Among 11 films that contain selenium, we looked for one with an electron affinity of 3.4 eV, allowing 0.1 eV, and evaluated the candidates one by one with LDA in GPAW. All structures were relaxed with r2SCAN before these calculations. For each candidate the band gap is already known from earlier calculations:

```
candidate	crystal structure	film	band gap (eV)
BiSeI(010)	Pnma	6.3 Å	1.307
Cs2Se(001)	Pnma	10.7 Å	1.506
InCuSe2(110)	I-42d	8.1 Å	0.612
Zn2TeSe(11-20)	P3m1	4.2 Å	2.861
Mg3HgSe2S2(11-20)	P3m1	10.4 Å	1.675
Al2Se3(010)	Cc	6.7 Å	2.031
Li2InSbSe4(100)	I-4m2	5.6 Å	0.790
AgSbSe(010)	Pnma	4.3 Å	0.417
BeCdHgSe3(11-20)	P3m1	8.1 Å	1.266
MgPbTeSe(11-20)	R3m	8.5 Å	1.479
GeSnSeS(11-20)	R3m	6.0 Å	0.813
```

For films that contain selenium, earlier results show a smaller electron affinity mostly where the band gap is larger, so this trend guides the search.

A first calculation for BiSeI(010) yields an electron affinity of 4.4 eV.

The result exceeds the target, so the next choice was Al2Se3(010), with its larger band gap of 2.031 eV. It gives 4.1 eV.

Too high, so a larger band gap was needed next. Zn2TeSe(11-20), with a band gap of 2.861 eV, yields 3.1 eV.

Taken together, the results so far and the rule guiding the search place the wanted crystal at a band gap between 2.031 eV and 2.861 eV, but none of the remaining untried candidates falls in that range. The closest result was that of Zn2TeSe(11-20), at 3.1 eV, so the search ends here after three runs without a match.